A chosen longitudinal speed of sound sought among crystals of four elements

Calculations with PET-OMAD-S in UPET, one candidate at a time, look for a longitudinal speed of sound of 8.3 km/s within 0.2 km/s among 13 crystals of four elements.

The volume per atom of the candidates, from earlier calculations:

| candidate | volume per atom (Å³) |
|---|---|
| Rb2NbBiO6 (Fm-3m) | 14.0 |
| SiGe4Sn8Pb3 (P3m1) | 31.7 |
| Al5SbAs2P2 (R3m) | 23.0 |
| NbW2CN2 (P3m1) | 10.4 |
| Li2AlInSe4 (I-4) | 24.3 |
| Al2Ga3InN6 (P-4m2) | 11.7 |
| Al2B6AsP7 (P3m1) | 13.5 |
| Mg3ZnSi2O8 (R-3m) | 9.5 |
| ZrTiVN3 (P-3m1) | 9.8 |
| Hf5TaCN5 (P3m1) | 11.4 |
| SrCa2SbN (P4/mmm) | 23.8 |
| AlGaAsN (P222_1) | 16.1 |
| ZrNbCN (P4/mmm) | 11.5 |

In earlier results for crystals of four elements, volumes per atom and longitudinal speeds of sound mostly move in opposite directions: a larger volume per atom usually means a lower longitudinal speed of sound. This guides the choice.

1. ZrNbCN first. Its longitudinal speed of sound comes out as 7.8 km/s.
2. Below the target, so a smaller volume per atom is tried next. Mg3ZnSi2O8, at 9.5 Å³, gives 8.8 km/s.
3. By a straight line through the last two results, the target lies near a volume per atom of 10.5 Å³. NbW2CN2, at 10.4 Å³, comes nearest and gives 6.6 km/s.
4. Since the result falls short, the next pick has a smaller volume per atom: ZrTiVN3 at 9.8 Å³, yielding 8.2 km/s.

Match found after four runs: this crystal meets 8.3 km/s within tolerance.